# Screening of crystals of space group P-43m for a target shear modulus

We searched 10 crystals of space group P-43m for a crystal whose shear modulus equals 26 GPa to within 1 GPa, calculating one candidate at a time with Stillinger-Weber in LAMMPS. For each candidate, the mean nearest-neighbour distance was already available from earlier calculations and is listed here.

```
candidate  mean nearest-neighbour distance (Å)
ZnHg3Te4                                 2.713
Zn3HgTe4                                 2.666
Zn4Te3Se                                 2.543
ZnCd3S4                                  2.439
Hg4Se3S                                  2.581
Zn3HgSe4                                 2.482
Cd3HgSe4                                 2.622
Cd4Te3Se                                 2.709
Hg4Te3Se                                 2.709
CdHg3S4                                  2.531
```

For crystals of space group P-43m, previous results indicated that a larger mean nearest-neighbour distance was mostly accompanied by a lower shear modulus. This trend was used to choose the next candidate.

The first candidate was Hg4Te3Se, for which the shear modulus came out as 15 GPa. The result was too low, so a crystal with a smaller mean nearest-neighbour distance was chosen next: Zn4Te3Se, with a mean nearest-neighbour distance of 2.543 Å. It gave 26 GPa. This value agreed with the target of 26 GPa within the tolerance, and the crystal was taken as the one sought.